# Search over share of Pb replaced by Sn for a prescribed refractive index of PbI2 (CdI2 type)

The aim is to find the share of Pb replaced by Sn at which the refractive index of PbI2 (CdI2 type) reaches 2.62, within 0.01. This is determined by calculations with PBE+D3(BJ) in VASP. The set of admissible settings is restricted to 0, 25, 50, 75 and 100 %.

At 0 %, the starting point, the calculation returns 2.50. With the first run placed at the limit of the range and its value below the target, the choice of direction is fixed. The workflow proceeds to 25 %, for which the result is 2.54. A straight line through the last two runs reaches the target at about 75 %. The nearest available setting is 75 %, which gives 2.61. This result is within the tolerance, and the search ends after three runs.